## Finding the share of Ga replaced by Al at which GaAs (zinc blende) reaches a target band gap

The aim is the share of Ga replaced by Al that brings the band gap of GaAs (zinc blende) to 1.00 eV, within 0.02 eV. Calculations with PBEsol in the unnamed code answer this. Computations were restricted to 0, 25, 50, 75 and 100 %.

At 75 %, the first run yields 1.06 eV. This exceeds the target, and a single point does not show which way to move. A run at 100 % gives 1.34 eV. The result moved away from the target, so the next run is at 50 % in the opposite direction. It gives 1.01 eV. The target of 1.00 eV is thus met within tolerance, after three runs.